**Crystals of three elements: looking for a given transverse speed of sound**

Using MACE-MPA-0 in MACE, we calculate the transverse speed of sound of candidates from a set of 11 crystals of three elements, one at a time, until one lies within 0.08 km/s of 2.23 km/s. Each candidate comes with a known mean atomic mass, listed below.

| candidate | mean atomic mass (u) |
|---|---|
| Ti3TaO8 (Pmmm) | 37.7 |
| AuPdBi8 (C222) | 197.5 |
| TiAlAg (I4mm) | 60.9 |
| HfGeO4 (I4_1/amd) | 52.5 |
| SrZrO2 (R3m) | 52.7 |
| CrAl2B6 (R-3m) | 19.0 |
| Hf3Sn3O2 (P-62m) | 115.4 |
| Al2CoNi2 (I4/mmm) | 46.1 |
| CoNi6Pt (P4/mmm) | 75.8 |
| NiCu3O4 (Fmmm) | 39.2 |
| Mg3Sb2P4 (P-43m) | 48.9 |

The choice is guided by what earlier results show for crystals of three elements: where the mean atomic mass is higher, the transverse speed of sound is mostly lower.

1. We start with CrAl2B6, which gives 5.31 km/s.
2. To bring the result down, we choose Hf3Sn3O2, whose mean atomic mass of 115.4 u is higher. Its result is 2.23 km/s.

Its value is close enough to 2.23 km/s, which makes it the crystal we wanted. The search took two runs.